### Search among crystals of space group P31m for a crystal with a given band gap

Calculations with r2SCAN in the unnamed code were run on one candidate at a time to find which of 12 crystals of space group P31m had a band gap of 2.400 eV, within 0.200 eV. The crystal structures had been relaxed with PBE before these calculations. The table below gives the known mean atomic mass of each candidate.

| candidate | mean atomic mass (u) |
|---|---|
| AlB2Sb3P6 | 49.98 |
| AlB5N6 | 13.76 |
| GaIn5P6 | 69.14 |
| PtSn2 | 144.17 |
| Al5BN6 | 19.15 |
| Mg2Zn3SnSe3S3 | 58.05 |
| Nb5Mn5Si6 | 56.73 |
| Cd6TeSe2S3 | 88.02 |
| Al5InN6 | 27.81 |
| PtPb2 | 203.16 |
| PtBi2 | 204.35 |
| Zr3HfNb2C3N3 | 59.67 |

Candidates were picked using a trend seen in earlier results for crystals of space group P31m, where those with a higher mean atomic mass mostly showed a smaller band gap. Starting with AlB2Sb3P6, the result was 0.000 eV. To bring the value up toward the target, Al5BN6 was taken next for its lower mean atomic mass of 19.15 u. The result was 4.995 eV. The last two results, joined by a straight line, suggested a mean atomic mass of about 35.17 u. The next run was therefore for Al5InN6, at 27.81 u, and gave 3.433 eV. Outcome of the search: no match. Following the results and the rule used to choose candidates, the mean atomic mass of the wanted crystal was expected to lie between 27.81 u and 49.98 u. No untried candidate was in that window. The closest value, 3.433 eV, came from Al5InN6.